**Surface energy as a selection criterion for films with (10-10) faces**

The aim is to identify which of 11 films with (10-10) faces has a surface energy of 0.456 J/m², within 0.080 J/m². The surface energy is calculated for one candidate at a time, using PET-OMat-S in UPET 0.3.1. The mean nearest-neighbour distance of each candidate is known from earlier calculations and is listed below.

| candidate | crystal structure | film | mean nearest-neighbour distance (Å) |
|---|---|---|---|
| ZnS(10-10) | P6_3mc | 16.7 Å | 2.31 |
| TiTaN2(10-10) | P-3m1 | 5.1 Å | 2.07 |
| ZrTaN2(10-10) | P-3m1 | 7.8 Å | 2.17 |
| Nb6C5N(10-10) | P-31m | 4.6 Å | 2.06 |
| ZnCu5(10-10) | P-3m1 | 4.4 Å | 2.48 |
| NbN(10-10) | NiAs type | 5.2 Å | 2.13 |
| Ga5InN6(10-10) | P31m | 14.6 Å | 1.95 |
| AlP(10-10) | wurtzite | 16.7 Å | 2.35 |
| SiGe5C6(10-10) | P31m | 4.8 Å | 1.70 |
| AlSb(10-10) | wurtzite | 15.2 Å | 2.67 |
| Sc2InN3(10-10) | P-3m1 | 8.5 Å | 2.10 |

The selection of candidates is guided by earlier results for films with (10-10) faces, in which a larger mean nearest-neighbour distance mostly goes with a lower surface energy.

The search begins with NbN(10-10). Its surface energy is calculated to be 1.642 J/m².

The value lies above the target. The search therefore moves to ZnCu5(10-10), whose mean nearest-neighbour distance of 2.48 Å is larger, and obtains 1.383 J/m².

Since the result exceeds the target, the next candidate should have a larger mean nearest-neighbour distance. AlSb(10-10), at 2.67 Å, is selected and yields 0.480 J/m².

This is the crystal that was sought, and the search concludes here.